Sr2ZrHfO6 (I4/m): density against biaxial strain in the (001) plane

At which biaxial strain in the (001) plane does the density of Sr2ZrHfO6 (I4/m) reach 6.69 g/cm³, within 0.01 g/cm³? Calculations with PBEsol in VASP answer this. The choice of setting is limited to -0.8, 0, +0.8 and +1.6 %.

At 0 %, the first run gives 6.61 g/cm³.

The current value is too low. Physics tells us that stretching a crystal usually lowers its density. This points to −0.8 %, which gives 6.69 g/cm³. The result is close enough to 6.69 g/cm³. The search ends after two runs.